# Finding the pressure that gives ZrHfCo4Si4 (Cmmm) a wanted lattice parameter b

Question: at what pressure is the lattice parameter b of ZrHfCo4Si4 (Cmmm) equal to 9.60 Å, within 0.01 Å? Method: PET-OMat-S calculations with UPET. Only the settings 0, 2.5, 5 and 10 GPa are available for runs.

We start at 10 GPa and get 9.45 Å. The value is too low. Since pressure usually shortens the lattice parameters, the next setting to try is 5 GPa, which gives 9.52 Å. A straight line through the last two runs reaches the target at about −0.7 GPa. The nearest available setting is 0 GPa, which gives 9.60 Å. That is close enough to 9.60 Å, so we stop.